At which biaxial strain in the (001) plane does the density of VAsO5 (Pmn2_1) come to 3.747 g/cm³, within 0.005 g/cm³? Calculations with PBE+D3(BJ) in VASP 6.6.1 are used to answer this. The available settings were limited to -2.25, -1.5, -0.75 and 0 %.

The first run, at -1.5 %, gives 3.777 g/cm³.
It is known that stretching a crystal usually lowers its density. With the current value too high, this points to -0.75 %, and the result there is 3.747 g/cm³.
With this value inside the tolerance, the search stops after two runs.